For Zn4SeS3 (Pm), the lattice parameter c depends on the share of Zn replaced by Ga. We look for the setting that gives 6.957 Å, within 0.010 Å, using PBE in VASP 6.6.1. The available settings are limited to 0, 6.25, 12.5 and 25 %. Other settings cannot be computed.

We start at 0 %. The result is 6.750 Å.
The opening run, at one extreme of the settings, fell short of the target. Because of this, only settings on one side are left. We try 12.5 % next and obtain 6.846 Å.
A straight line through the last two runs reaches the target at about 27.0 %. The nearest available setting is 25 %, which gives 6.955 Å.
The run at 25 % gives 6.955 Å, which is close enough to 6.957 Å. The search ends after three runs.

For reference, all of these runs are collected in the table that follows. They appear in the order in which they were carried out.

```
share replaced (%)  c (Å)
0                   6.750
12.5                6.846
25                  6.955
```